Setting the biaxial strain in the (001) plane for a given strain normal to the plane of TiV4Si3 (I4/mcm)

The question is at which biaxial strain in the (001) plane the strain normal to the plane of TiV4Si3 (I4/mcm) reaches 1.9 %, within 0.2 %. It is answered by PBE calculations in VASP 6.6.1. Runs can be performed at the following settings only: -2.4, -1.2, +1.2 and +2.4 %.

A first run at −1.2 % gives 0.9 %.

Because a crystal that is stretched in a plane usually gets thinner across it, a value that is too low indicates on which side the next setting should lie. The setting −2.4 % was taken and yielded 2.0 %.

This result is accepted, as it falls within the tolerance of the target. The search required two runs.